Among 11 crystals of space group P2_1/m, the one with a band gap of 0.343 eV is to be found, to within 0.040 eV. The candidates are calculated one at a time in VASP with rev-vdW-DF2.

Earlier calculations have provided the mean nearest-neighbour distance of all candidates. They are collected in the following table.

| candidate | mean nearest-neighbour distance (Å) |
|---|---|
| SnPb2O3 | 2.2649 |
| TiPtSe4 | 2.5350 |
| SnTeSe | 2.8163 |
| PtSeS | 2.4451 |
| Pb3TeO6 | 2.0638 |
| HfS2 | 2.5565 |
| MoTe2 | 2.7454 |
| Sn2Se3S | 2.6789 |
| CrCoS2Br2 | 2.3382 |
| WMoSe3S | 2.4759 |
| SbAsO4 | 1.7736 |

For crystals of space group P2_1/m, the mean nearest-neighbour distance and the band gap have mostly moved in opposite directions in earlier results: a larger mean nearest-neighbour distance went with a smaller band gap. The next candidate is chosen on this basis. To begin with, the band gap of SbAsO4 is calculated. It is 3.050 eV. The value is too high. The next candidate is therefore Sn2Se3S, whose mean nearest-neighbour distance of 2.6789 Å is larger, and 0.470 eV is found for it. The next candidate is chosen with a straight line through the last two results, which meets the target at a mean nearest-neighbour distance of about 2.7235 Å. This is closest to MoTe2 (2.7454 Å), which gives 0.000 eV. Here a search is seen to end without a result. The guiding rule and the values obtained so far suggest that the wanted mean nearest-neighbour distance lies between 2.6789 Å and 2.7454 Å. However, no remaining candidate has a mean nearest-neighbour distance in this window, so no further run is made. The closest value, 0.470 eV, belongs to Sn2Se3S.